The task is to find, among 11 crystals that contain copper, a crystal whose band gap is 2.10 eV, with a tolerance of 0.09 eV. Each candidate is calculated in turn using WC in ABINIT. All structures had first been relaxed with r2SCAN, and the calculations were then done on them.

The candidates, with their known mean atomic mass, are listed in the following table.

\begin{tabular}{lr}
\hline
candidate & mean atomic mass (u) \\
\hline
InCuSe2 (P-4m2) & 84.08 \\
Cu2O (Pn-3m) & 47.70 \\
CuInS2 (P-4m2) & 60.62 \\
CuPtW2 (Pmm2) & 156.58 \\
BeCu2SiSeS3 (Cm) & 42.42 \\
Be2GaCuS4 (I-42m) & 34.94 \\
Be2AlCuS4 (I-42m) & 29.60 \\
Cu2HgSiTe4 (Aem2) & 108.27 \\
CoCuSn2 (P-3m1) & 89.97 \\
CaCu2SiSeS3 (Cm) & 46.30 \\
AlCuSeS (Pmm2) & 50.39 \\
\hline
\end{tabular}

The choice is guided by earlier results for crystals that contain copper, in which those with a higher mean atomic mass mostly have a smaller band gap. First, CuInS2 is calculated, giving 0.00 eV. That is too low, so the next candidate is a crystal with a lower mean atomic mass: Be2AlCuS4, whose mean atomic mass is 29.60 u. It gives 2.24 eV. The last two results, taken on a straight line, point to a mean atomic mass of about 31.54 u. We therefore take Be2GaCuS4, whose mean atomic mass of 34.94 u is nearest, and obtain 2.13 eV. This crystal is therefore the one we were looking for, and no further candidates need checking.